**Data for crystals that contain indium: locating a given volume per atom**

This section records a search among 11 crystals that contain indium for one with a volume per atom of 12.4 Å³, with a tolerance of 0.6 Å³. Candidates are calculated one after another with PBEsol using VASP. Each candidate is listed below together with its mean atomic mass, which is already known.

| candidate | mean atomic mass (u) |
|---|---|
| Ga2InB2As5 (I-4m2) | 65 |
| InSb (Cmcm) | 118 |
| InCuPd2 (P-6m2) | 98 |
| Al5InSb2As4 (Pmm2) | 66 |
| YAl2InN4 (I-4m2) | 39 |
| Y2InN3 (P-3m1) | 56 |
| In2B2Bi3P (Pmm2) | 114 |
| AlIn5As4N2 (Pmm2) | 77 |
| LiInSi (half-Heusler) | 50 |
| InAuSb2 (P-4m2) | 139 |
| Ga2In2SbN3 (Pm) | 67 |

Previous work on crystals that contain indium shows that a higher mean atomic mass usually goes with a larger volume per atom. Within crystals that contain indium, this serves as a guide when choosing which candidate to calculate.

1. First, InAuSb2 is calculated, giving a volume per atom of 31.5 Å³.
2. Since the result exceeds the target, YAl2InN4 is chosen next for its lower mean atomic mass of 39 u. Its value is 11.1 Å³.
3. A linear estimate based on the last two results puts the required mean atomic mass at about 45 u. The nearest candidate left is LiInSi, with 50 u, and the calculation gives 19.8 Å³.

The search ends here without a result. By the rule applied and the data gathered, the mean atomic mass of the wanted crystal ought to lie between 39 u and 50 u. No remaining candidate has a value in this window. The closest approach was 11.1 Å³, for YAl2InN4.